The band gap of AlBiO3 (R3c) should come to 3.315 eV, give or take 0.005 eV. We vary the pressure and compute the band gap with r2SCAN in VASP. Before the calculations, the structures were relaxed with PBEsol. Calculations exist for 0, 2.5, 5 and 10 GPa and for no other settings.

First run: 0 GPa, giving 3.361 eV. The first run used an end setting and gave a value that was too high. Only settings on one side remain. The next is 5 GPa, which gives 3.314 eV.

The result meets the tolerance. We stop here. Exactly 3.315 eV would need about 4.89 GPa, by interpolation between runs.